SiPbAsP (R3m): pressure required for a target Fermi velocity

At what pressure does the Fermi velocity of SiPbAsP (R3m) come to 10.25 ×10⁵ m/s, within 0.04 ×10⁵ m/s? This is settled by calculations with rev-vdW-DF2 in Quantum ESPRESSO 7.5. No settings other than 0, 2, 4 and 8 GPa were accessible to the calculations.

Starting at 0 GPa, the result is 10.04 ×10⁵ m/s. The first run, at the extreme end of the available settings, gives a value below the target, so only the settings on one side remain. The next is 2 GPa, which gives 10.23 ×10⁵ m/s. The search ends at 2 GPa, whose value of 10.23 ×10⁵ m/s meets the target, after two runs.